Which biaxial strain in the (001) plane gives GaCo (CsCl type) the wanted density

To find the biaxial strain in the (001) plane at which GaCo (CsCl type) has a density of 8.98 g/cm³ (within 0.01 g/cm³), I ran LAK calculations in VASP. The set of possible settings is fixed: -4.5, -3, -1.5 and 0 %.

A first calculation at 0 % returns 8.90 g/cm³. So far the value is too low. The next setting follows from the fact that stretching a crystal usually lowers its density, which points to -1.5 %. Its result is 8.98 g/cm³. The value is acceptably close to 8.98 g/cm³, so no further runs are needed.